**Finding the biaxial strain in the (001) plane at which SnO2 (rutile) reaches a target band gap**

Sought: the biaxial strain in the (001) plane that brings the band gap of SnO2 (rutile) to 2.49 eV, within 0.02 eV. Each run uses HSE06@PBE in GPAW 26.7.0. The calculations start from structures already relaxed with PBEsol. Only the settings 0, +1, +2 and +3 % are available for calculation, and no values in between can be run.

Starting at 0 %, the result is 2.75 eV. The first run used the setting at one end of the range, and its result was too high. Only settings on one side remain, so the next run used +1 %, which gave 2.65 eV. Drawing a straight line through the last two results puts the target near +2.6 %. The run at +3 %, the nearest setting, gives 2.46 eV. The target lies between the results at +1 % and +3 %, so +2 % comes next. It gives 2.55 eV. No setting reaches the target. The neighbouring settings +2 % and +3 % bracket 2.49 eV, but neither result is within the tolerance. The closer one is +3 %, at 2.46 eV, and a straight line between the two results would reach the target at about +2.7 %.